Goal: find which of 12 films that contain arsenic has an ionisation energy of 6.94 eV, within 0.09 eV. We calculate the ionisation energy one candidate at a time with r2SCAN in VASP 6.6.1.

Each candidate's band gap is known from previous calculations and listed below.

\begin{tabular}{lrrr}
\hline
candidate & crystal structure & film & band gap (eV) \\
\hline
Al4GaSb2As3(11-20) & R3m & 8.3 Å & 1.196 \\
Ga3InAs2P2(010) & Cm & 4.0 Å & 2.014 \\
Al2GaAsP2(11-20) & P3m1 & 5.9 Å & 0.696 \\
PbSbAsO6(11-20) & P312 & 5.2 Å & 3.523 \\
AlGaAsN(11-20) & R3m & 3.6 Å & 2.544 \\
Al2Ga3Sb4As(100) & Imm2 & 8.6 Å & 0.753 \\
GaIn4As5(100) & I-4 & 19.0 Å & 0.959 \\
Al3AsP2(010) & Imm2 & 11.8 Å & 1.421 \\
Ga2In3As5(100) & Imm2 & 4.2 Å & 1.847 \\
YAsO4(110) & I4\_1/amd & 5.0 Å & 4.277 \\
Al3As2N(110) & – & 12 Å, N at the surface & 0.251 \\
BaAgAs(11-20) & P6\_3/mmc & 11.4 Å & 0.331 \\
\hline
\end{tabular}

Earlier work on films that contain arsenic suggests a rule of thumb: where the band gap is larger, the ionisation energy is mostly higher too. We follow it here. First candidate: Al3AsP2(010), with an ionisation energy of 5.74 eV. Below target. Next is AlGaAsN(11-20), with a larger band gap (2.544 eV). Result: 5.88 eV. That falls short. Trying a larger band gap with PbSbAsO6(11-20) (3.523 eV) gives 6.91 eV. This is the crystal we were looking for, found after three runs.